Formation energy across crystals that contain aluminium: locating a target value

The search covers 14 crystals that contain aluminium, looking for a formation energy of -0.56 eV/atom with a tolerance of 0.08 eV/atom. Each candidate is calculated separately with LDA in VASP 6.6.1.

Values of the volume per atom, known from earlier calculations, are given for each candidate in the table below.

```
candidate,structure,volume per atom (Å³)
Al5BPN5,P3m1,10.59
AlInCo4,P-6m2,11.96
Al7AsP6,R3m,20.48
ZrHfAl4C5,R3m,11.59
Al4GaInN6,P3m1,11.17
Sc2AlN3,C2/m,10.07
Al5Ni2Cu2Pt,P3m1,13.73
TaAl2W,P4/mmm,15.44
TiAl,CsCl type,15.31
Nb3AlCuMo3,Pmm2,15.30
ScAlO3,R-3c,9.17
Al2PtIr,Heusler,13.70
Mg2Al5,C2/m,17.41
Ti2Al10W3Mo,P4mm,14.76
```

Earlier results show a trend among crystals that contain aluminium: the volume per atom and the formation energy mostly rise together, so a larger volume per atom points to a higher formation energy. The candidates are chosen accordingly.

1. First, Nb3AlCuMo3 is calculated, giving a formation energy of -0.04 eV/atom.
2. Since the result exceeds the target, the next choice is Al2PtIr, whose volume per atom of 13.70 Å³ is smaller. It yields -0.90 eV/atom.
3. The last two results, taken along a straight line, suggest a volume per atom of roughly 14.33 Å³. Among the candidates left, Ti2Al10W3Mo with 14.76 Å³ is the closest match and gives -0.20 eV/atom.
4. A linear estimate from the last two results places the target near a volume per atom of 14.21 Å³. The closest remaining candidate is Al5Ni2Cu2Pt (13.73 Å³), which yields -0.52 eV/atom.

This is the crystal that matches -0.56 eV/atom, found after four runs.